The task is to find the biaxial strain in the (001) plane at which Sr3HfSnO7 (I4mm) has a density of 6.447 g/cm³, give or take 0.010 g/cm³. We use PBEsol in VASP 6.6.1 and try one setting after another. Only 0, +0.75, +1.5 and +2.25 % are available as settings for the runs, and any answer must be chosen from among them.

To get started, we calculate at 0 % and obtain 6.484 g/cm³. Since the result so far is too high and since stretching a crystal usually lowers its density, the sensible next step is +0.75 %. Running it gives 6.416 g/cm³. No setting hits the target 6.447 g/cm³ within the tolerance. It lies between the results for 0 % and +0.75 %, two neighbouring settings, and +0.75 % is the nearer of them, with 6.416 g/cm³. A straight line between those two results would meet the target at about +0.41 %.